## A target electron affinity sought within films that contain aluminium

The question addressed here is which of 13 films that contain aluminium reaches an electron affinity of 1.7 eV, with a tolerance of 0.1 eV. It is answered by calculating the electron affinity with PBE+D3 in GPAW 26.7.0, candidate by candidate. Relaxation of the crystal structures had been carried out beforehand with PBE.

The table below shows the band gap of each candidate, as obtained in earlier calculations.

```
candidate        crystal structure    film  band gap (eV)
AlH3(11-20)                   R-3c   4.5 Å           3.02
Al5GaN6(10-10)                P31m  14.1 Å           2.92
AlGaSbP(11-20)                 R3m   6.2 Å           0.18
AlN(10-10)                P6_3/mmc   5.7 Å           1.78
Al2SbAs(11-20)                 R3m   8.5 Å           0.96
AlInSbP(11-20)                P3m1   4.3 Å           1.56
AlGaO3(0001)                   R-3  13.4 Å           3.49
AlGaSbAs(11-20)               P3m1   4.2 Å           1.65
Al2O3(0001)                   R-3c  17.5 Å           4.79
AlGa2As2N(010)                Imm2   7.7 Å           0.18
Al6As5P(010)                    Cm   6.0 Å           0.40
Al2PN(11-20)                  P3m1   7.0 Å           1.53
AlB3N4(11-20)                 P3m1   6.8 Å           2.25
```

Among films that contain aluminium, earlier results indicate that a larger band gap mostly goes with a smaller electron affinity. The choice of candidates follows this trend.

The first candidate is AlGaSbAs(11-20), whose electron affinity comes out as 3.5 eV. With the value too high, Al2O3(0001) is chosen next for its larger band gap of 4.79 eV. The calculation returns 1.7 eV. The result is within the tolerance, and the search ends with this crystal.